**Finding a target mean nearest-neighbour distance among crystals that contain lead**

Among 11 crystals that contain lead, I searched for one with a mean nearest-neighbour distance within 0.04 Å of 2.71 Å, calculating the candidates one at a time with LDA in VASP.

For all candidates, the mean atomic mass was known beforehand. It is listed here.

| candidate | mean atomic mass (u) |
|---|---|
| Sn3Pb4Se7 (R-3m) | 124.12 |
| BaPbH4 (P-6m2) | 58.09 |
| TiPbSO2 (P4/mmm) | 63.83 |
| Hf2Sn2Pb3C3 (R3m) | 125.20 |
| AlPb2BiO6 (P4/mmm) | 74.64 |
| La2Al3Pb (Pmm2) | 94.33 |
| Pb3TeSe2 (P2_1/m) | 151.19 |
| GePb (zinc blende) | 139.91 |
| BePbN2 (I-42d) | 61.06 |
| TiPb2O4 (I4/mmm) | 75.18 |
| Mg2PbSbBr3 (P4/mmm) | 88.18 |

I relied on a trend seen in earlier results for crystals that contain lead: where the mean atomic mass is higher, the mean nearest-neighbour distance is mostly larger as well. I started with AlPb2BiO6, which gives 2.08 Å. That is too low, so I turned next to a crystal with a higher mean atomic mass: Hf2Sn2Pb3C3, whose mean atomic mass is 125.20 u. It gives 2.38 Å. Since the result is too low, the next candidate has a higher mean atomic mass. I chose Pb3TeSe2 (151.19 u), which gives 3.06 Å. A straight line through the last two results puts the target at a mean atomic mass of about 137.81 u. Of the remaining candidates, GePb comes closest (139.91 u), and it gives 2.71 Å. So this is the crystal that the search was meant to find, reached after four runs.